**Finding the strain along [010] under uniaxial stress that gives YSc4InN6 (Cm) the right mean nearest-neighbour distance**

Calculations with r2SCAN in VASP are used to track down the strain along [010] under uniaxial stress at which the mean nearest-neighbour distance of YSc4InN6 (Cm) comes to 2.2298 Å, allowing a margin of 0.0006 Å. Runs are available at -4.5, -3, -1.5 and 0 % and at no other settings.

The search begins at 0 %, where the result is 2.2313 Å.

It is known that stretching a crystal usually moves its atoms apart. Since the value found so far is too high, the search shifts accordingly to -3 %, where the result is 2.2259 Å.

Fitting a straight line to the last two points puts the target near -0.8 %. At -1.5 %, the nearest setting available, the result is 2.2298 Å.

That falls inside the tolerance, which brings the search to a close.